Target lattice parameter b of MgZnO2 (C2/m) and the corresponding pressure

At what pressure does MgZnO2 (C2/m) have a lattice parameter b of 2.935 Å, within 0.002 Å? This is determined by calculation, using rigid-ion Morse in LAMMPS. Only the settings 0, 2.5, 5, 7.5 and 10 GPa are available for calculation.

A first calculation at 0 GPa yields 2.972 Å.
Because pressure usually shortens the lattice parameters, a value that is too high points towards 2.5 GPa. That setting is run next and yields 2.959 Å.
A straight line through the last two runs reaches the target at about 7.1 GPa. The nearest available setting is 7.5 GPa, which gives 2.935 Å.
The search is complete after three runs: 7.5 GPa, with a value of 2.935 Å.